The question was which thickness of a film with (100) faces brings the surface energy of LaHS (P4/nmm) to 0.82 J/m², give or take 0.01 J/m². I answered it with r2SCAN runs in the unnamed plane-wave code. The calculations can only be done at 4.1, 8.1, 12.2 and 16.3 Å, so those are the values to pick from.

The first run, at 16.3 Å, gave 1.03 J/m². The first run used a setting at one end of the range, and its value was too high. So only settings on one side are left. Next I tried 8.1 Å. It gives 0.99 J/m². The last step moved toward the target without reaching it. A run further along, at 4.1 Å, gave 0.82 J/m². This lies within the tolerance of the target. The search took three runs.